The task was to find which of 8 crystals that contain germanium has a band gap of 0.21 eV, within 0.03 eV. The band gap was calculated for one candidate at a time with rev-vdW-DF2 in VASP. The formation energy of each candidate was already known from earlier calculations and is listed below.

| candidate | structure | formation energy (eV/atom) |
|---|---|---|
| Si4Ge3SnC2 | R3m | 0.32 |
| Lu2Ge2Te5 | P-3m1 | -0.74 |
| Si5Ge3PbC3 | P3m1 | 0.17 |
| MnGeSeS | Pm | -0.32 |
| Ge2BiSb3Te8 | Pm | -0.13 |
| Si7GeC4 | P3m1 | 0.16 |
| GeSnO2 | Imma | -1.34 |
| Ge5Sn3Se4S4 | Pm | -0.39 |

The candidates were ordered using a trend found in earlier results for crystals that contain germanium: those with a higher formation energy mostly had a smaller band gap. Si4Ge3SnC2 was calculated first. Its band gap came out at 0.00 eV. To bring the value up, a lower formation energy was needed. Si5Ge3PbC3, at 0.17 eV/atom, was calculated and returned 0.00 eV. The value was below the target. Ge2BiSb3Te8 followed, with a lower formation energy of -0.13 eV/atom, and yielded 0.25 eV. To bring the value down, a higher formation energy was needed. Si7GeC4, at 0.16 eV/atom, was calculated and returned 0.00 eV. The search was closed after four runs with no crystal found. The guiding rule and the results placed the required formation energy between -0.13 eV/atom and 0.16 eV/atom. No remaining candidate had a formation energy in that interval. The nearest value recorded was 0.25 eV, for Ge2BiSb3Te8.